Using VASP 6.6.1 with r2SCAN+D3(BJ), I determine at which biaxial strain in the (0001) plane the band gap of MgGeN2 (P3m1) is 0.71 eV, to within 0.01 eV. The protocol allows runs at -0.75, 0, +0.75 and +1.5 % and at no other settings.

I start at 0 %. The result is 0.63 eV. The result falls short of the target. To see which way to move, I make a second run at -0.75 %, which gives 0.72 eV. That meets the target of 0.71 eV within the tolerance, and the search ends after two runs.